At what pressure does the mean nearest-neighbour distance of AlB3N4 (Imm2) come to 1.4958 Å, within 0.0004 Å? This is settled by calculations with the unnamed code using PBE+D3(BJ). Only the settings 0, 2, 4 and 6 GPa are accessible to the calculations, which restricts the comparison to these points.

The search begins at 0 GPa, where the result is 1.4989 Å.
The result so far was too high, and since pressure usually brings the atoms closer together, the next run used 2 GPa, which gave 1.4957 Å.
This meets the target: at 2 GPa the result is 1.4957 Å, reached after two runs.
Between the calculated settings, exactly 1.4958 Å would correspond to roughly 1.94 GPa.